Calculations with VASP at the r2SCAN+rVV10 level are employed to determine the pressure at which the lattice parameter c of BN (P6_3/mmc) equals 6.229 Å within 0.030 Å. Only the settings 0, 2, 4 and 8 GPa are accessible to the calculations, which restricts the comparison to these points.

At 4 GPa, the initial calculation yields 6.039 Å. The result so far was too low, and since pressure usually shortens the lattice parameters, the next run used 0 GPa, which gave 6.461 Å. Linear estimation from the two most recent results places the target near 2.2 GPa. The closest setting on offer is 2 GPa, where the result is 6.214 Å. The result is therefore close enough to the target, and the search concluded after three runs.